This part of the data set records a search for the share of Pb replaced by Sr that brings the density of CsPbCl3 (cubic perovskite) to 3.677 g/cm³, to within 0.050 g/cm³, using calculations with r2SCAN in the unnamed plane-wave code. Runs can be carried out at 0, 33.3, 66.7 and 100 % and at no other settings.

The first run, at 100 %, gives 2.979 g/cm³.

The search began at one end of the settings, where the result turned out too low. Only one direction was left open after that, and the following run, at 33.3 %, gave 3.689 g/cm³. The result falls within the tolerance around the target 3.677 g/cm³, which ended the search after two runs.